**Search among crystals of space group Pm-3m that contain nitrogen for a given bulk modulus**

Problem: which of 14 crystals of space group Pm-3m that contain nitrogen has a bulk modulus of 60 GPa, within 9 GPa? The bulk modulus is calculated with PBEsol in VASP, one candidate at a time. Earlier calculations give the mean nearest-neighbour distance for each candidate, as listed below.

| candidate | mean nearest-neighbour distance (Å) |
|---|---|
| Ca3AsN | 2.55 |
| Sc4CN3 | 2.26 |
| Sc3TlN | 2.39 |
| TiAl3N4 | 2.05 |
| Ti3AlN4 | 2.09 |
| Sr3SbN | 2.78 |
| Ti4C3N | 2.14 |
| Zn3GaN | 2.24 |
| Hf4CN3 | 2.26 |
| Lu3GaN4 | 2.31 |
| Ti4CN3 | 2.11 |
| Ca3SbN | 2.60 |
| Zr4CN3 | 2.29 |
| Ti3InN | 2.25 |

Within crystals of space group Pm-3m that contain nitrogen, earlier results show that candidates with a larger mean nearest-neighbour distance mostly have a lower bulk modulus. The next candidate is chosen accordingly. The first candidate is Sc3TlN. Its bulk modulus comes out at 116 GPa. To lower the result, Ca3AsN is taken next, with a larger mean nearest-neighbour distance of 2.55 Å. It gives 66 GPa. This crystal meets the target 60 GPa within the tolerance, so it is the one sought. The search ends after two runs.